The goal is the biaxial strain in the (0001) plane that brings the mean nearest-neighbour distance of SnGeSiC (R3m) to 2.0943 Å, within 0.0020 Å. We calculate with PBE in GPAW. A run is possible at -3, -2, -1 and 0 %, and at no setting in between or beyond.

The search begins at -1 %, which gives 2.1058 Å. So far the result is too high. Because stretching a crystal usually moves its atoms apart, the next run uses -2 % and obtains 2.0974 Å. The value moves toward the target without reaching it. We continue to -3 % and obtain 2.0892 Å. No setting meets the target. The results at -3 % and -2 %, two neighbouring settings, bracket 2.0943 Å, but neither lies within the tolerance. The closest is -2 %, with 2.0974 Å, and a straight line between the two results reaches the target at about -2.4 %.